# Screening crystals that contain tellurium by density

This search asks which of 14 crystals that contain tellurium has a density of 4.423 g/cm³, within 0.200 g/cm³. We calculate the density with WC in SIESTA, one candidate at a time.

Below, we list the mean atomic mass that is already known for each candidate.

| candidate | structure | mean atomic mass (u) |
|---|---|---|
| SnPb3Te4 | Pm-3m | 156.34 |
| Zn3Hg3Te5Se | P3m1 | 126.24 |
| GaAgTe2 | I-42d | 108.20 |
| Zn7Te5SeS | Cm | 86.19 |
| RuTeSe | P2_13 | 102.55 |
| NiTe | NiAs type | 93.15 |
| MgZnTeSe | Pmm2 | 74.06 |
| GeTe | NiAs type | 100.11 |
| InCuTe2 | I-42d | 108.39 |
| LiAlTe2 | P3m1 | 72.28 |
| Ge2Sb2Te5 | Cm | 114.09 |
| Cd3Te2Se | Imm2 | 111.90 |
| SnPbTe2 | P4/mmm | 145.28 |
| TiWTe8 | P422 | 125.25 |

For crystals that contain tellurium, earlier results link a higher mean atomic mass to a higher density in most cases, and the choice of the next candidate follows this trend.

For Cd3Te2Se, the first candidate, the calculation yields 5.755 g/cm³. To bring the value down, the next candidate is Zn7Te5SeS, with a lower mean atomic mass of 86.19 u. It gives 5.586 g/cm³. That is too high, so the next candidate has a lower mean atomic mass: LiAlTe2, at 72.28 u. It gives 4.505 g/cm³. That matches the target of 4.423 g/cm³ within the tolerance, and the search ends after three runs.